**Finding the pressure at which K2Te (antifluorite) reaches a target band gap**

Finding the pressure at which the band gap of K2Te (antifluorite) is 3.00 eV, within 0.02 eV, took several r2SCAN+D3(BJ) calculations in GPAW 26.7.0, which I describe below. The settings open to us are 0, 1, 2, 3 and 4 GPa, and no other values can be run.

To begin with I tried 0 GPa, which gave 2.67 eV. Since the starting run sat at the extreme end of the range and its result was already too low, the search could only move the other way. I tried 2 GPa next and got 2.92 eV.

A straight line through the last two runs reaches the target at about 2.6 GPa, and the nearest setting available is 3 GPa, which gave 3.00 eV. Since this lies within the tolerance, the search was complete after three runs.